The maximum zone-centre phonon frequency without LO shift of CaPd2P2 (I4/mmm) depends on the biaxial strain in the (001) plane. We look for the setting that gives 419.43 cm⁻¹, within 0.40 cm⁻¹. Each run uses PET-OMat-S in UPET 0.3.1. We can run the calculation only at 0, +1, +2 and +3 %.

We begin with 0 %. This gives 424.50 cm⁻¹. The first run used a setting at one end of the range and gave a value that is too high. Only settings on one side remain. The next run therefore uses +2 %, which gives 418.03 cm⁻¹. The target lies between the results at 0 % and +2 %. So we try +1 %, between the two. It gives 419.45 cm⁻¹. This meets the target of 419.43 cm⁻¹. The search ends. Interpolation between the runs puts exactly 419.43 cm⁻¹ at about +1.01 %.